Finding a chosen band gap among crystals of space group C2/m

This entry searches 12 crystals of space group C2/m for one with a band gap of 1.56 eV, within 0.10 eV. Each candidate is calculated in turn with r2SCAN+D4 in the unnamed code. From earlier calculations, the candidates have the following values of volume per atom.

```
candidate	volume per atom (Å³)
SrCaO4	13.436
ZnCd3O4	12.073
InSe	27.255
Ga2O3	10.409
Bi8Te3SeO8	19.685
H4C9N2O	9.642
Sb4Te3S3	29.502
InS	23.916
As2Te3	29.467
MgZn4O5	9.551
Bi8TeSe3O8	18.828
NaAl3Ag2O6	10.081
```

In earlier results for crystals of space group C2/m, the ones with a larger volume per atom mostly had a smaller band gap. This serves as a guide for the search.

First up is SrCaO4, with a result of 3.56 eV. That is above the target. Next comes As2Te3, with a larger volume per atom of 29.467 Å³, and it gives 0.54 eV. A straight line through the last two results puts the target at a volume per atom of about 24.053 Å³. Of the candidates left, InS comes nearest, at 23.916 Å³, and gives 1.61 eV. This crystal is within the tolerance, and the search is complete.